This page records a search for the biaxial strain in the (0001) plane that brings the in-plane stress of Zr2HfTi2N5 (R3m) to -7.95 GPa (tolerance 0.70 GPa), using PBEsol in VASP. Runs are possible at -1.5, -0.75, +0.75 and +1.5 % and at no other settings.

I started at -0.75 %, which gives -3.81 GPa. The result so far is too high. Since more stretching needs more tensile stress, I moved to -1.5 %, which gives -7.84 GPa. That is close enough to -7.95 GPa, so I ended the search here.